Progress on matching a set ionisation energy among films with (100) faces

We set out to find which of 12 films with (100) faces has an ionisation energy of 5.8 eV, within 0.1 eV, calculating the ionisation energy with SCAN in VASP 6.6.1 for one candidate at a time. The structures used here were relaxed beforehand with r2SCAN.

As a starting point, the band gap of each candidate, obtained in earlier calculations, is given in the table below.

```
candidate,crystal structure,film,band gap (eV)
SiGeO4(100),Cmmm,15.2 Å,3.5
Sr2TaGaO6(100),I4/m,11.1 Å,3.7
ZrHfTi2O8(100),Imm2,10.1 Å,2.0
Ba2SnPbO6(100),I4/m,11.8 Å,0.5
Sr2TiSnO6(100),I4/m,11.2 Å,3.1
In3SbAs2(100),I-4m2,8.8 Å,0.8
Cd3SeS2(100),Imm2,8.4 Å,1.9
GeSiC2(100),P-4m2,"11.0 Å, H-capped",2.2
Al2BAsP2(100),Imm2,3.7 Å,2.1
Ga2InSb3(100),I-4m2,8.9 Å,0.5
Al4GaSb5(100),Imm2,8.7 Å,0.9
YScN2(100),P4/nmm,10.1 Å,0.9
```

Among films with (100) faces, a larger band gap has generally gone together with a higher ionisation energy in earlier results, so the search was steered accordingly.

1. The first candidate was YScN2(100), whose ionisation energy came out as 3.1 eV.
2. As that fell short of the target, Sr2TiSnO6(100) followed, a crystal with a larger band gap (3.1 eV), and it gave 6.5 eV.
3. With the value above the target, we moved to GeSiC2(100), whose band gap of 2.2 eV is smaller, and found 4.8 eV.

Taken together, the results so far and the rule that guided the search place the wanted crystal at a band gap between 2.2 eV and 3.1 eV, yet none of the untried candidates falls in that range, so the search ends here without a match. The closest result was that of Sr2TiSnO6(100), at 6.5 eV.